## The elastic constant C12 of crystals that contain carbon and the choice of one crystal to match a target

Using PET-OMAD-S in UPET 0.3.1, we calculated the elastic constant C12 of one candidate at a time, looking among 15 crystals that contain carbon for a value of 51.3 GPa within 5.0 GPa.

The table below lists the volume per atom of each candidate, taken from earlier calculations.

\begin{tabular}{lr}
\hline
candidate & volume per atom (Å³) \\
\hline
Y3InC (Pm-3m) & 23.0 \\
GePb2C2 (R3m) & 18.4 \\
Nb6C5N (P-31m) & 10.9 \\
V4InC3 (P6\_3/mmc) & 10.8 \\
Si4GeCN8 (R3m) & 8.5 \\
Si7C (P-4m2) & 17.2 \\
Si2SnPbC2 (P3m1) & 17.3 \\
Zr5Al2C3 (R-3m) & 16.1 \\
TiB12C2 (R-3m) & 7.6 \\
Ti5NbC3 (P31m) & 13.1 \\
WMoC (P3m1) & 12.3 \\
TaNb2MoC2 (P3m1) & 13.3 \\
Hf5NbAl2C4 (P3m1) & 14.7 \\
HfTiNbC3 (I4mm) & 11.1 \\
ZrTi2C3 (I4/mmm) & 11.0 \\
\hline
\end{tabular}

The choice was guided by earlier results for crystals that contain carbon: among them, a larger volume per atom mostly came with a lower elastic constant C12.

A first run was made for Si4GeCN8, giving 94.0 GPa.

Being too high, the result led to the choice of WMoC, a crystal with a larger volume per atom of 12.3 Å³, which yielded 186.1 GPa.

For WMoC, the result went the wrong way despite the rule of thumb. Clearly volume per atom was not all that mattered, and the search continued. Being too high, the result led to the choice of Y3InC, a crystal with a larger volume per atom of 23.0 Å³, which yielded 34.9 GPa.

The value lay below the target, so the search moved to a smaller volume per atom. For GePb2C2, with 18.4 Å³, the calculation gave 53.7 GPa.

With the value inside the tolerance around the target of 51.3 GPa, this crystal was the answer, found after four runs.